### Setting the density of SiC (R3m) by varying the strain along [1-100] under uniaxial stress

We search for the strain along [1-100] under uniaxial stress that sets the density of SiC (R3m) to 3.30 g/cm³ within 0.01 g/cm³. Each run uses Tersoff in LAMMPS. Calculations are available only at 0, +1.2, +2.4 and +3.6 %.

We start at +1.2 %. This gives 3.27 g/cm³.
The result to date is too low. The next step follows from the fact that stretching a crystal usually lowers its density. Setting 0 % gives 3.30 g/cm³.
It matches 3.30 g/cm³ within the tolerance. The search ends after two runs.